# Reaching a target density in ZnS (zinc blende) by varying the biaxial strain in the (110) plane

We want the biaxial strain in the (110) plane at which ZnS (zinc blende) has a density of 3.97 g/cm³. A deviation of up to 0.01 g/cm³ is acceptable. The calculations use PET-OMat-S in UPET. Only the settings -1.5, -0.75, 0, +0.75 and +1.5 % are open to us.

At +1.5 %, the first run yields 3.92 g/cm³.

At this point the value is too low. A known fact helps here: stretching a crystal usually lowers its density. It points the search toward +0.75 %. The value for +0.75 % is 3.96 g/cm³.

The target was 3.97 g/cm³. This result lies within the tolerance, so we stop after two runs.